Aim: find the share of S replaced by Se at which the mean nearest-neighbour distance of MoS2 (single layer) reaches 2.53 Å, within 0.01 Å. Calculations with Stillinger-Weber in LAMMPS 22 Jul 2025 answer this. Runs are possible only at 0, 16.7, 50, 83.3 and 100 %.

The search starts at 16.7 %. The result is 2.40 Å. This is too low. The direction is not yet known, so a second run is made at 50 %. It gives 2.44 Å. The step helped, but more is needed. At 100 %, the run gives 2.53 Å. This matches 2.53 Å within the tolerance. The search stops after three runs.